To identify which of 13 films that contain cadmium had an electron affinity of 4.0 eV within 0.1 eV, the candidates were calculated individually with LDA in SIESTA. Before these calculations, the structures were relaxed with r2SCAN. Previously calculated values of the band gap for the candidates were as follows.

| candidate | crystal structure | film | band gap (eV) |
|---|---|---|---|
| Cd5HgS6(010) | Cm | 12.6 Å | 1.3 |
| Mg2Zn2CdTe5(010) | Imm2 | 4.4 Å | 2.3 |
| Zn2CdHg3Se3S3(10-10) | P31m | 18.5 Å | 0.8 |
| ZnCdTe2(11-20) | P3m1 | 8.8 Å | 1.8 |
| Cd5Se2S3(100) | I-4m2 | 6.3 Å | 1.6 |
| MgZnCd3Te5(11-20) | R3m | 9.0 Å | 1.7 |
| CdSb(010) | Pbca | 4.1 Å | 1.0 |
| CdHgSeS(11-20) | P3m1 | 6.4 Å | 1.7 |
| ZnCdO2(010) | Cm | 8.5 Å | 0.8 |
| MgZn2Cd2Te5(11-20) | R3m | 6.7 Å | 1.9 |
| BaCd2As2(10-11) | P-3m1 | 13.9 Å | 0.4 |
| MgZn2Cd3O6(10-10) | P31m | 10.1 Å | 1.0 |
| Cd2Pb3Se5(010) | C2/m | 9.0 Å | 0.9 |

Among films that contain cadmium, a larger band gap had been found mostly to go with a smaller electron affinity in earlier results. The search made use of this trend.

The first candidate was CdSb(010), whose electron affinity came out as 3.7 eV.

Being too low, the result led to the choice of Zn2CdHg3Se3S3(10-10), a crystal with a smaller band gap of 0.8 eV, which yielded 4.8 eV.

A straight line through the last two results put the target at a band gap of about 0.9 eV. Of the candidates left, Cd2Pb3Se5(010) came nearest, at 0.9 eV, and it gave 4.0 eV.

This crystal satisfied the requirement of 4.0 eV, and the search closed after three runs.